This search looks for the shear strain between [11-20] and [1-100] at which the Drude plasma energy of Ru (hcp) comes to 8.91 eV, within 0.01 eV. Each run uses PBEsol in Quantum ESPRESSO. Only the values 0, +2.25, +4.5 and +6.75 % can be sampled in the calculations.

The first run, at +6.75 %, gives 8.79 eV. Run one used the outermost setting, and the value came out too low. The remaining settings are all on one side. The search moved to +4.5 %. This run gave 8.84 eV. From a straight line through the last two points, the target lies at about +1.4 %. The run at +2.25 % gives 8.85 eV. The value moved toward the target but did not reach it. The next run goes further, to 0 %. It gives 8.91 eV. This value is close enough to the target. The search is complete after four runs.